This search goes through 11 crystals of two elements, calculating one minimum direct gap at a time with rMGGAC in VASP, until one comes within 0.20 eV of 5.94 eV. Before these calculations, the structures had been relaxed with another method, r2SCAN+D3(BJ). The following table shows the known mean atomic mass of each candidate.

| candidate | structure | mean atomic mass (u) |
|---|---|---|
| GaTe | C2/m | 99 |
| MoO2 | R3m | 43 |
| As2Se3 | Pnma | 77 |
| BeS | wurtzite | 21 |
| MgTe | R-3m | 76 |
| WO2 | R3m | 72 |
| BeS | NiAs type | 21 |
| ZnTe | R-3m | 96 |
| As2S3 | Pnma | 49 |
| BeS | zinc blende | 21 |
| BeS | P-3m1 | 21 |

The choice of candidate is guided by earlier results for crystals of two elements, in which a higher mean atomic mass mostly came with a smaller minimum direct gap.

The first candidate is MoO2, with a minimum direct gap of 1.66 eV.

The value lies below the target. We therefore choose a crystal with a lower mean atomic mass, namely BeS (wurtzite) (21 u), which gives 6.06 eV.

This crystal is the one we were looking for, so the search ends after two runs.